The question is at which share of O replaced by N the lattice parameter b of CaZn3O4 (Amm2) reaches 7.950 Å, within 0.010 Å. I answer it with MACE-MPA-0 calculations in MACE 0.3.16. For this check, calculations are possible at 0, 6.25, 12.5 and 25 % only, and I cannot add intermediate settings.

A first calculation at 25 % yields 8.153 Å.

The first run was at the end of the setting range, and its value was too high. With only one direction left, I moved to 6.25 %, which gave 7.979 Å.

That step went the right way but not far enough, so I moved on to 0 %. It gives 7.952 Å.

That is within tolerance, so I stopped there.